At which biaxial strain in the (001) plane does the density of Al2SiGeO7 (Cm) reach 3.800 g/cm³, within 0.005 g/cm³? I answer this with PET-OMat-S calculations in UPET 0.3.1. I can give results for -2.25, -1.5, -0.75 and 0 % only, since these are the settings at which runs are possible.

I start at 0 %, which gives 3.731 g/cm³. Because stretching a crystal usually lowers its density and the current value is too low, the next setting to try is -0.75 %. It gives 3.765 g/cm³.

A linear estimate from the last two runs puts the target near -1.52 %, so I run at -1.5 %, the closest available setting. It gives 3.799 g/cm³. It meets the target of 3.800 g/cm³ within the tolerance, so I made no further runs.